Which of 11 crystals of space group P2/m that contain phosphorus has a density of 2.86 g/cm³, within 0.10 g/cm³? The density is calculated for one candidate at a time with r2SCAN in VASP. The table below gives the known mean atomic mass of every candidate.

| candidate | mean atomic mass (u) |
|---|---|
| ZrPtP2Cl2 | 69.9 |
| TiPtP2Cl2 | 62.6 |
| SnPbPBr | 109.2 |
| BaCaMg4P4 | 39.9 |
| Y2Sc2AlInP6 | 49.6 |
| Lu4Sb2AsP | 131.2 |
| HfPtP2Cl2 | 84.4 |
| Sn2Pb2P2BrCl | 103.6 |
| Sc4Sb2AsP | 66.2 |
| Ga3SbP2 | 65.5 |
| Sr2ZrHfP4 | 71.1 |

For crystals of space group P2/m that contain phosphorus, previous calculations show a trend: the mean atomic mass and the density mostly rise together. A higher mean atomic mass therefore suggests a higher density.

The calculation for Sn2Pb2P2BrCl, the first candidate, gives 6.20 g/cm³. The result is above the target. We turn to BaCaMg4P4, whose mean atomic mass is lower at 39.9 u, and obtain 2.83 g/cm³. The search stops here, since this crystal meets the requirement. It took two runs.